### Finding the thickness of a hydrogen-capped film with (111) faces at which Si (diamond) reaches a given band gap

To find the thickness of a hydrogen-capped film with (111) faces that gives Si (diamond) a band gap of 0.98 eV within 0.03 eV, I ran PBEsol calculations in GPAW 26.7.0. The geometries come from a prior relaxation with PBE. The available settings for runs are 6.3, 9.5, 12.6 and 15.8 Å, and no others.

I started at 15.8 Å, which gives 0.88 eV. With the first run at the limit of the range giving a value that was too low, every remaining setting lies on one side of it. Next in line was 9.5 Å, which gave 1.12 eV. The results at 9.5 Å and 15.8 Å bracket the target. At 12.6 Å, between them, the value is 0.97 eV. This lies within the tolerance of the target, which ends the search.